Finding the share of Ru replaced by Ir that gives Ru3WO8 (P2/m) the wanted lattice parameter b

Here we search for the share of Ru replaced by Ir that gives Ru3WO8 (P2/m) a lattice parameter b of 3.206 Å, within 0.003 Å. Each run is a calculation with PET-OMat-S in UPET 0.3.1. For this question, the runs are limited to 0, 33.3, 66.7 and 100 %. Other settings cannot be computed here.

At 66.7 %, the first calculation gives 3.200 Å. That is too low, and one run alone does not tell us which way to go, so we make a second run at 0 %. It gives 3.168 Å.

Since the value moved away from the target, the next run is at 100 % instead, on the other side. It gives 3.214 Å. Between 66.7 % and 100 % there are no other settings to try, and the target of 3.206 Å falls between their results. Neither result is within the tolerance, though. The best we have is 66.7 %, at 3.200 Å. A straight-line estimate puts the target at about 81 %.